Search over thickness of a film with (001) faces for a target surface energy in TiO2 (rutile)

Goal: find the thickness of a film with (001) faces at which the surface energy of TiO2 (rutile) reaches 1.530 J/m², within 0.010 J/m². Calculations with LDA in CP2K are used to answer this. We can run at 5.8, 8.8, 11.7 and 14.6 Å, with nothing in between.

First run at 14.6 Å: 1.633 J/m². With the starting run at the edge of the range and its value too high, all remaining candidates lie on one side. Result for 11.7 Å: 1.597 J/m². Going further in the same direction, to 8.8 Å, gives 1.530 J/m², since the last step did not go far enough. Close enough to 1.530 J/m². Done after three runs.